### Dependence of the volume per atom of Ti2TaW3 (P3m1) on biaxial strain in the (0001) plane

The search described here concerns the biaxial strain in the (0001) plane at which the volume per atom of Ti2TaW3 (P3m1) attains 17.023 Å³, allowing a deviation of 0.020 Å³. It relies on calculations with rVV10, run in Quantum ESPRESSO. Only the settings -0.8, 0, +0.8 and +1.6 % are accessible to calculation.

A first calculation is carried out at 0 % and returns 16.748 Å³. The result so far is too low. The relation that stretching a crystal usually gives it more volume determines the side on which the search continues, and the calculation at +0.8 % yields 16.888 Å³. According to a linear estimate from the last two runs, the target lies at about +1.57 %. The calculation is carried out at +1.6 %, the nearest available setting, and produces 17.033 Å³. This value lies within the tolerance, and the search concludes.